One at a time, candidates from 10 crystals that contain carbon are calculated with optB88-vdW in CP2K 2026.2 until one shows a minimum direct gap of 0.91 eV, within 0.06 eV. All structures used here had first been relaxed with PBE. The search can draw on the mean atomic mass of each candidate, already known and given in the table below.

```
candidate         mean atomic mass (u)
LuZnAlC2 (P-4m2)                  58.3
HfSi4C5 (P3m1)                    35.1
TiSiC2 (P6_3mc)                   25.0
LuAlHgC2 (P-4m2)                  85.3
Sn2CO6 (C222)                     38.4
SiC (wurtzite)                    20.0
Si4SnC5 (R3m)                     29.1
LuMgAlC2 (P-4m2)                  50.1
LuAlCdC2 (P-4m2)                  67.7
HfSiC2 (P3m1)                     57.6
```

Earlier results for crystals that contain carbon show that those with a higher mean atomic mass mostly have a smaller minimum direct gap. This relation guides the choice among the candidates.

The calculation for the first candidate, LuZnAlC2, yields 1.10 eV. The result is too high. The next candidate therefore has a higher mean atomic mass: LuAlCdC2, at 67.7 u, which gives 1.26 eV. The result for LuAlCdC2 moved away from the target, against the rule of thumb, so the mean atomic mass is not all that counts. The search goes on. Since the value is too high, LuAlHgC2 is chosen next for its higher mean atomic mass of 85.3 u. It yields 0.89 eV. This crystal meets the target, and the search ends after three runs.